## A target electron affinity among single layers

The search covers 12 single layers and stops at one whose electron affinity is 4.539 eV, within 0.070 eV. Calculations use PBEsol+SOC in VASP, one candidate per run. The crystal structures were relaxed beforehand with a different method, PBEsol. Values of the band gap, known from earlier calculations, are available for every candidate:

```
candidate,band gap (eV)
BaBi2Te4,0.523
HfSeS,0.399
WTe2,0.900
CuBr,1.560
CrCl3,1.759
Al2SeS,1.979
PbBi2Te4,0.362
AgBr,1.645
LiBr,5.218
W3Te2S4,1.265
ZrSeS,0.343
HfSnS4,0.221
```

Earlier results for single layers show that those with a larger band gap mostly have a smaller electron affinity. The search uses this to choose the next candidate.

Calculation of HfSnS4 comes first and gives 6.248 eV.

Too high. The next candidate, Al2SeS, has a larger band gap of 1.979 eV and gives 4.075 eV.

The last two results define a straight line that meets the target at a band gap of about 1.604 eV. The nearest remaining candidate, AgBr at 1.645 eV, yields 4.568 eV.

With this value inside the tolerance, the crystal is the one sought, and the workflow finishes after three runs.